**Setting the biaxial strain in the (001) plane so that MnS (rock salt) has the required Fermi velocity**

Find the biaxial strain in the (001) plane that brings the Fermi velocity of MnS (rock salt) to 5.307 ×10⁵ m/s within 0.020 ×10⁵ m/s. Calculations use PBE in VASP 6.6.1. The available settings are -2.4, -1.2, 0, +1.2 and +2.4 %. Runs cannot be performed anywhere else.

Starting at 0 %, the calculation gives 5.452 ×10⁵ m/s. The result is too high. To find the direction a second run is needed: at −2.4 % it gives 5.560 ×10⁵ m/s. A straight line through the last two runs reaches the target at about +3.2 %. The nearest available setting is +2.4 %, which gives 5.117 ×10⁵ m/s. The results at 0 % and +2.4 % bracket the target. At +1.2 %, between them, we obtain 5.305 ×10⁵ m/s. That lies within the tolerance, and the search is complete after four runs.

The runs described above are collected in the following table, in the order they were performed.

| strain (%) | mean Fermi velocity (×10⁵ m/s) |
|---|---|
| 0 | 5.452 |
| −2.4 | 5.560 |
| 2.4 | 5.117 |
| 1.2 | 5.305 |